The question here is at which biaxial strain in the (0001) plane the strain normal to the plane of Si5Ge6Sn (P3m1) reaches -0.94 %, within 0.20 %. Calculations with SevenNet-l3i5 in SevenNet answer it. Since the calculations can only be done at -3, -1.5, +1.5 and +3 %, the question really comes down to which of these settings gets closest.

Starting at -1.5 %, the value is 1.07 %. The current result is too high, and a crystal that is stretched in a plane usually gets thinner across it. Putting those two together, the next setting to try was +3 %. It gave -1.96 %. A straight line through the last two runs reaches the target at about +1.5 %. The nearest setting available is +1.5 %, which gives -1.00 %. This is close enough to the target of -0.94 %, and the search ends after three runs.